Among 8 single layers that contain selenium, a crystal with a minimum direct gap of 0.91 eV (tolerance 0.04 eV) is sought. Each candidate is calculated separately with PBEsol in the unnamed plane-wave code.

The candidates and their mean nearest-neighbour distance, as obtained in earlier calculations:

```
candidate      mean nearest-neighbour distance (Å)
Al6TeSe3S2                                    2.41
BiSb3Te5Se                                    2.95
InSe                                          2.64
Ga6TeSe3S2                                    2.42
GaSb3Te5Se                                    2.82
Bi5SbSe9                                      2.86
Sb2As2Te2SeS3                                 2.55
In6TeSe3S2                                    2.61
```

The choice is guided by earlier results for single layers that contain selenium: in these, the minimum direct gap is mostly smaller where the mean nearest-neighbour distance is larger.

For InSe, the first crystal calculated, the minimum direct gap comes out as 1.72 eV. Since the value exceeds the target, the search moves to a larger mean nearest-neighbour distance. BiSb3Te5Se, at 2.95 Å, gives 0.89 eV. The search is complete: the crystal sought has been identified after two runs.